Adjusting the biaxial strain in the (100) plane to reach a set mean nearest-neighbour distance in TiCoMo (Ima2)

The biaxial strain in the (100) plane at which the mean nearest-neighbour distance of TiCoMo (Ima2) attains 2.478 Å, within 0.001 Å, was located by means of PBEsol calculations in the unnamed plane-wave code. Runs are available at -1.2, 0, +1.2 and +2.4 % and at no other settings.

At 0 %, the initial run gave a value of 2.470 Å.

It is known that stretching a crystal usually moves its atoms apart. With the current value too low, the search moved to +1.2 %, where the result was 2.474 Å.

A linear estimate based on the last two runs places the target near +2.4 %. We therefore calculated at +2.4 %, the closest available setting, and obtained 2.477 Å.

The result is within the tolerance, and no further runs were needed. In total the search took three runs.

The following table gathers every run mentioned in this section, arranged in the order in which each was made.

```json
[
  {"strain (%)": 0, "mean nearest-neighbour distance (Å)": 2.470},
  {"strain (%)": 1.2, "mean nearest-neighbour distance (Å)": 2.474},
  {"strain (%)": 2.4, "mean nearest-neighbour distance (Å)": 2.477}
]
```